We wanted to find the share of Se replaced by S at which AlGaIn2Se6 (R3) had a lattice parameter c of 18.35 Å, give or take 0.06 Å. For that we ran PBE in SIESTA. Only the settings 0, 33.3, 50, 83.3 and 100 % are admissible for the calculations.

The first run, at 0 %, gave 18.48 Å. That first run, at the outermost setting, gave a value that was too high. Nothing lay past it, so we went the other way to 50 %, and the result was 18.01 Å. With the target caught between the runs at 0 % and 50 %, the next step was 33.3 %, between them. The result was 18.18 Å. We had bracketed 18.35 Å between the neighbouring settings 0 % and 33.3 %, but both results missed it by more than the tolerance. 0 % was the closer, with 18.48 Å. If we drew a straight line between the two, it met the target at around 14 %.